## Finding the pressure at which Zr2HfSiC4 (P3m1) reaches a target density

We sought the pressure at which the density of Zr2HfSiC4 (P3m1) reaches 6.59 g/cm³, within 0.02 g/cm³, using PBEsol calculations in GPAW 26.7.0. Only the settings 0, 2.5, 5 and 10 GPa are accessible in the present set of runs.

Our initial setting of 0 GPa gives 6.23 g/cm³.

At this stage the result was too low. It is known that pressure raises the density, so 5 GPa was chosen next, giving 6.42 g/cm³.

A straight line through the last two runs reaches the target at about 9.5 GPa. The nearest available setting, 10 GPa, gives 6.60 g/cm³.

No further settings were tried, as this value falls within the tolerance. The search thus required three runs.